# Dependence of the density of Fe3Se4 (C2/m) on biaxial strain in the (010) plane

Calculations with PBEsol in GPAW were used to find the biaxial strain in the (010) plane at which Fe3Se4 (C2/m) has a density of 7.44 g/cm³, within 0.01 g/cm³. The accessible settings are restricted to -1.6, -0.8, 0, +0.8 and +1.6 %.

The starting point was +0.8 %, which gave 7.38 g/cm³.

So far the result is too low. It is known that stretching a crystal usually lowers its density. The search therefore moves to 0 %. There the value is 7.44 g/cm³. This lies within the tolerance of the target value. No further runs are needed.